**Finding the pressure that gives Ni7Si2Ge2 (P3m1) a chosen lattice parameter c**

This section searches for the pressure that gives Ni7Si2Ge2 (P3m1) a lattice parameter c of 9.865 Å, within 0.010 Å, using MACE-MPA-0 in MACE. In this workflow the setting can take the values 0, 3, 6 and 9 GPa and nothing in between.

Our first setting is 0 GPa. The result is 10.024 Å. The current value is too high. Since pressure usually shortens the lattice parameters, the next setting has to lie on the side that corrects this, which is 3 GPa. It gives 9.941 Å. A linear estimate based on the last two runs points to about 5.7 GPa. At 6 GPa, the closest setting available, we obtain 9.868 Å. With that, the target is reached within the tolerance and the workflow stops.